**Selecting crystals of three elements by their minimum direct gap**

Calculations with vdW-DF2 in SIESTA 5.4.2 were used to find which of 12 crystals of three elements has a minimum direct gap of 0.92 eV, within 0.10 eV. We calculated one candidate at a time. The following table reports, for each candidate, the formation energy obtained in earlier calculations.

| candidate | formation energy (eV/atom) |
|---|---|
| K5NaS3 (P-62m) | -1.272 |
| Zn2As2O7 (C2/m) | -1.359 |
| Zn2P2O7 (C2/m) | -2.083 |
| K5NaSe3 (P-62m) | -1.173 |
| CaWS4 (I4_1/a) | -1.341 |
| TiPbBr6 (R3) | -1.583 |
| GaAlN2 (P3m1) | -1.174 |
| Ti2GeO6 (C2) | -2.713 |
| Mg3Zn5O8 (Amm2) | -2.231 |
| Mg3Zn5O8 (Pm) | -2.232 |
| Mg3Zn5O8 (C2) | -2.233 |
| AlInO3 (R3m) | -2.527 |

In earlier results for crystals of three elements, crystals whose formation energy is higher mostly have a smaller minimum direct gap. We rely on this trend when selecting candidates.

We started with Mg3Zn5O8 (Amm2), which gave 1.76 eV.

Since the value was above the target, we chose a crystal with a higher formation energy. The choice was TiPbBr6, at -1.583 eV/atom, which gave 1.30 eV.

The value was too high. The next candidate, CaWS4, has a higher formation energy of -1.341 eV/atom, and it gave 0.91 eV.

It is therefore the crystal that was looked for. The search required three runs.